The aim here is to find the biaxial strain in the (001) plane that gives CuGeO2 (Cmc2_1) a density of 5.85 g/cm³, within 0.01 g/cm³. All runs use PBE, in VASP. Values can be obtained at -3, -2, -1 and 0 %, but not in between.

Starting at 0 %, the value is 5.68 g/cm³. The next run uses -1 % and gives 5.76 g/cm³. This choice follows from the last result, which was too low, and from the fact that stretching a crystal usually lowers its density.

By a linear estimate from the last two runs, the target lies at about -2.1 %. The next run is at -2 %, the closest setting. It gives 5.85 g/cm³. This is within the tolerance. The search ends here.